The target was a volume per atom of 23.8 Å³ for Na2S (antifluorite), with a tolerance of 0.2 Å³, and the setting to find was the share of S replaced by Se. All runs used PBEsol in Quantum ESPRESSO. The set of settings open to calculation was 0, 25, 50, 75 and 100 %, and nothing else.

At 75 %, the first result was 25.2 Å³. The value was above the target, but a single run gave no direction, so I tried 100 % as well. That gave 26.0 Å³. A linear estimate from the previous two points gave about 31 %. I ran the nearest available setting, 25 %, which gave 23.7 Å³. The result was within the tolerance, which ended the search after three runs.